Using PBEsol in VASP, we calculate the minimum direct gap of 12 crystals that contain lanthanum one by one until a value of 3.28 eV, within 0.10 eV, is found. The volume per atom of each candidate is known from earlier calculations and is listed in the following table.

```
candidate	volume per atom (Å³)
RbLaTiO4 (I4mm)	16.2
KLaZrHfO6 (F-43m)	13.8
LaScB2Te6 (R-3)	31.2
NaLaTa2O7 (I-4m2)	14.6
LaNiBi (half-Heusler)	24.2
LaAlSe3 (R-3c)	23.3
LaGaO3 (I4/mcm)	11.6
La8Te3SO8 (P4/mmm)	21.0
La2MgTiO6 (R-3)	12.0
LaYNb2O8 (C2)	12.8
LaLuSc2O6 (P4/mmm)	12.7
La2LuScO6 (P-6m2)	15.3
```

The choice of the next candidate follows a tendency seen in earlier results for crystals that contain lanthanum, where a larger volume per atom mostly goes with a smaller minimum direct gap. A first calculation for LaAlSe3 yields 0.63 eV. Because this is too low, the search moves to LaGaO3, a crystal with a smaller volume per atom of 11.6 Å³. Its result is 3.65 eV. A straight line through the last two results puts the target at a volume per atom of about 13.0 Å³. Of the crystals left, LaYNb2O8 comes nearest, with 12.8 Å³, and gives 3.72 eV. Contrary to the rule of thumb, LaYNb2O8 takes the result further from the target. The volume per atom evidently does not decide alone, and we continue. With the result above the target, we continue with La2LuScO6, whose volume per atom is larger at 15.3 Å³. It gives 3.34 eV. The search thus ends with this crystal, which meets the target within the tolerance.